We determine the pressure at which H3CF (P2_1/c) attains a density of 1.34 g/cm³ to within 0.01 g/cm³, using PET-OMAD-S+D3(BJ) in UPET. No setting other than 0, 0.5, 1 and 1.5 GPa can be sampled.

A first calculation at 1.5 GPa returns 1.47 g/cm³. 1 GPa is chosen next because the value is too high and pressure raises the density. This run gives 1.41 g/cm³. A straight line through the last two runs reaches the target at about 0.42 GPa. The nearest available setting, 0.5 GPa, gives 1.34 g/cm³. This value falls inside the tolerance, which concludes the search.